Aim: find the pressure at which KLiNb2O6 (R32) has a mean nearest-neighbour distance of 2.0312 Å, within 0.0040 Å. The runs use SevenNet-0 in SevenNet 0.13.0. Worth bearing in mind that runs are limited to 0, 4, 8 and 16 GPa.

First run at 0 GPa: 2.1061 Å. Because pressure usually brings the atoms closer together, and the current value is too high, 8 GPa is the setting to try next. It gives 2.0615 Å. By a linear estimate the target sits at about 13.4 GPa, so the next run is at the nearest available setting, 16 GPa. Result: 2.0292 Å. That is near enough to 2.0312 Å. Search finished after three runs.